## Screening of crystals of space group Cm that contain phosphorus for a target volume per atom

Target: a volume per atom of 17.83 Å³ within 0.20 Å³, among 10 crystals of space group Cm that contain phosphorus. Each candidate was calculated individually with PBEsol using VASP 6.6.1. Each candidate is listed below with its mean atomic mass, which was available before the search.

```
candidate       mean atomic mass (u)
GaIn4AsP4                      72.78
Al5In3Sb4As2P2                 73.64
Al2B2SbAsP2                    41.78
Al2Ga3Sb3P2                    69.04
Ga2In4As5P                     83.69
Ga4In2As5P                     76.18
Ga5AsP4                        54.74
Al2Ga4SbAs3P2                  61.78
Ca2Si2As2PBr3                  55.69
GaInP2                         61.62
```

Within crystals of space group Cm that contain phosphorus, earlier results link a higher mean atomic mass to a larger volume per atom in most cases. The candidates were chosen on this basis. The first candidate is Ga5AsP4, with a volume per atom of 20.56 Å³. The value lies above the target. Al2B2SbAsP2, whose mean atomic mass is lower at 41.78 u, was calculated next and gives 17.73 Å³. With this result within the tolerance, the search is complete. It required two runs.